## A search among crystals that contain titanium for a chosen formation energy

Among 16 crystals that contain titanium, which one has a formation energy of -0.57 eV/atom to within 0.09 eV/atom? We calculate the formation energy with PBE in Quantum ESPRESSO, taking one candidate at a time.

The table below lists the mean nearest-neighbour distance of each candidate, as known from earlier calculations.

```
candidate   structure  mean nearest-neighbour distance (Å)
Ti3NbAl2C2       P3m1                               2.3121
TiPbN2           R-3m                               2.2651
TiWCN              P3                               2.0403
ZrTi2N3          Immm                               2.1418
Ti2SnPb3O9       P4mm                               2.0364
TiWN2           P-6m2                               2.1585
Ca2TiMoO6       Fm-3m                               2.1200
ZrTiSi4          Amm2                               2.5438
Ti4Al2CN        P-3m1                               2.2837
LaYTi2O6       P4/mmm                               2.1089
TiSiO4          F-43m                               1.6621
ZrTiNbN3         I4mm                               2.1487
Ti2AlC       P6_3/mmc                               2.3050
TiSiO4             C2                               1.7047
SrZrTiPbO6       Pmm2                               2.0630
Zr2TiGeO8        Pmmm                               1.9854
```

Earlier results for crystals that contain titanium show that those with a larger mean nearest-neighbour distance mostly have a higher formation energy. We use this to guide the choice among the candidates.

The search opens with TiSiO4 (F-43m), which gives -2.90 eV/atom.

Since the value is too low, we choose TiWN2, which has a larger mean nearest-neighbour distance of 2.1585 Å. The calculation yields -1.02 eV/atom.

A linear estimate based on the last two points places the target at a mean nearest-neighbour distance of roughly 2.2773 Å. We therefore calculate Ti4Al2CN, whose mean nearest-neighbour distance of 2.2837 Å is closest, and obtain -0.97 eV/atom.

This is too low, so the next candidate should have a larger mean nearest-neighbour distance. We take Ti3NbAl2C2, with a mean nearest-neighbour distance of 2.3121 Å, and obtain -0.72 eV/atom.

We are below the target, so a crystal with a larger mean nearest-neighbour distance comes next. For ZrTiSi4, with 2.5438 Å, the value is -0.61 eV/atom.

ZrTiSi4 meets the target with -0.61 eV/atom, after five runs.